The aim was a strain normal to the plane of −0.6 % for Si4Ge3SnC2 (Cm), to within 0.1 %, by adjusting the biaxial strain in the (001) plane. The calculations used r2SCAN in the unnamed code. No settings other than -2, -1, +1 and +2 % can be used for the runs.

At −1 %, the calculation gives 0.6 %.
At this point the result is too high. It is known that a crystal that is stretched in a plane usually gets thinner across it, so the search moves to +1 %. This gives −0.6 %.
With the result inside the tolerance, the search stops at this point.